Target: Fermi velocity of 4.67 ×10⁵ m/s, within 0.10 ×10⁵ m/s, among 10 crystals of space group R3m. Method r2SCAN+D3(BJ), program GPAW 26.7.0, one candidate per run. The mean atomic mass, already known, is listed for each candidate:

```json
[
  {"candidate": "GaAgTeSe", "mean atomic mass (u)": 96.04},
  {"candidate": "TaSe2", "mean atomic mass (u)": 112.96},
  {"candidate": "ReSeS", "mean atomic mass (u)": 99.08},
  {"candidate": "Cd2BiCl", "mean atomic mass (u)": 117.31},
  {"candidate": "ReTeS", "mean atomic mass (u)": 115.29},
  {"candidate": "TaSeS", "mean atomic mass (u)": 97.33},
  {"candidate": "NbS2", "mean atomic mass (u)": 52.34},
  {"candidate": "TaTeS", "mean atomic mass (u)": 113.54},
  {"candidate": "GaAuTeSe", "mean atomic mass (u)": 118.32},
  {"candidate": "PdPtTeS", "mean atomic mass (u)": 115.29}
]
```

Earlier results for crystals of space group R3m show that those with a higher mean atomic mass mostly have a higher Fermi velocity. This trend, which holds for crystals of space group R3m, was used to guide the choice.

TaTeS is calculated first: 2.19 ×10⁵ m/s. This is too low, so a crystal with a higher mean atomic mass is taken next: GaAuTeSe, with 118.32 u. It gives 4.76 ×10⁵ m/s. This matches the target within the tolerance, and the search ends with this crystal.